A band gap of 0.46 eV, to within 0.02 eV, is sought among 11 crystals that contain indium. One candidate at a time is calculated with revTPSS in VASP. The crystal structures were relaxed beforehand with r2SCAN. The following table gives the mean atomic mass, already known, for every candidate.

```
candidate    structure  mean atomic mass (u)
AlIn3Sb4          Amm2                107.31
Y2Sc5InN8         Cmmm                 39.34
In4NiCu7         P-3m1                 80.23
Al2Ga3InSb6         Cm                 92.38
In2Ag2TeS3          C2                 83.64
In2Ag2Te3S          C2                107.53
AlIn2SbP2        I-4m2                 73.39
MgIn2             Cmmm                 84.65
LaIn2BiO6       Pmn2_1                 67.35
InCu6Bi           Pmm2                 88.13
InCu7O4           C2/m                 51.97
```

For crystals that contain indium, a smaller band gap has mostly been found together with a higher mean atomic mass in earlier results, and candidates are chosen on this basis.

Starting with InCu7O4, the result is 0.34 eV.

Too low a value calls for a lower mean atomic mass, and Y2Sc5InN8, with 39.34 u, is calculated next, yielding 0.46 eV.

This is the crystal that was sought, and the search ends after two runs.